We searched for the strain along [100] under uniaxial stress that brought the volume per atom of ZnCdHgSe3 (Imm2) to 26.26 Å³, to within 0.01 Å³, using PBEsol calculations in GPAW. Only a fixed set of settings was available for the simulations: -2.25, -1.5, -0.75 and 0 %.

The initial run was made at 0 % and gave 26.33 Å³.

With the current value too high, the search drew on a basic fact: stretching a crystal usually gives it more volume. Following it, the next run was made at -0.75 % and gave 26.26 Å³. With that, the target of 26.26 Å³ was met, and the search stopped.